A value of the biaxial strain in the (110) plane is looked for at which the band gap of GeO2 (Fd-3m) lies within 0.02 eV of 2.60 eV. The calculations are done in VASP with PBE+D3(BJ). Before these calculations, the crystal structures had been relaxed with PBEsol. For this question, the settings at which runs can be carried out are -2, -1, 0, +1 and +2 %, and no others.

The search is started at 0 %, where 2.47 eV is obtained.
So far the value is too low. One run is not enough to show which way to go, so the calculation is repeated at +1 %, giving 2.29 eV.
A linear estimate from the last two runs puts the target at about -0.7 %. Since the nearest setting that can be used is -1 %, the next run is made there. It gives 2.56 eV.
Since the last step was in the right direction but too short, the next run is made at -2 %, further along. It gives 2.61 eV.
The difference from the target, 2.60 eV, is now within the tolerance, so the search can be ended.